# Screening crystals of four elements by bulk modulus

Goal: a bulk modulus of 117.2 GPa, within 7.0 GPa, among 11 crystals of four elements. The bulk modulus comes from PBEsol calculations in the unnamed code, one candidate at a time.

Earlier calculations already give the volume per atom for every candidate. These values are collected in the following table.

```
candidate,structure,volume per atom (Å³)
Ti2VSi4Ge2,C222,13.9
BiSbAs2O8,Pm,14.7
HgSnPb2Te4,P4/mmm,31.3
MgCd4Te3Se2,R3m,31.4
GaAgPtRu,F-43m,14.7
Ni5Cu4Pd3Sn4,Pmmm,13.7
LuAl2GaO6,Cm,10.8
HfTaMoC3,Imm2,11.0
V3Ga2WC2,P3m1,12.0
Al3GaP2N2,P3m1,15.2
AlGaAg2O4,P-3m1,11.4
```

For crystals of four elements, earlier results suggest that a larger volume per atom mostly goes with a lower bulk modulus, and the choice of candidates follows this.

The calculation for BiSbAs2O8, the first candidate, gives 40.8 GPa.

The result is below the target. I turn to a crystal with a smaller volume per atom, LuAl2GaO6 (10.8 Å³), which gives 119.5 GPa.

So this is the crystal that fits the target of 117.2 GPa. The search ends after two runs.